## Finding the pressure that gives Fe2Co2N (P4/mmm) the wanted change in volume per atom

Which pressure gives Fe2Co2N (P4/mmm) a change in volume per atom of -4.0 %, within 0.1 %? Calculations with SevenNet-l3i5 in SevenNet 0.13.0 settle this. We can run the calculations only at 2.5, 5, 7.5 and 10 GPa.

Our first run uses 10 GPa and returns -6.6 %. Our first run sits at an extreme setting, and its value comes out too low. Only settings on one side remain, so we try 7.5 GPa next, which gives -6.0 %.

We keep going the same way and try 5 GPa, which gives -5.3 %. The linear estimate from the last two runs points to about 0.4 GPa, so we run the nearest setting, 2.5 GPa, and get -4.0 %. With this result inside the tolerance, the search is complete.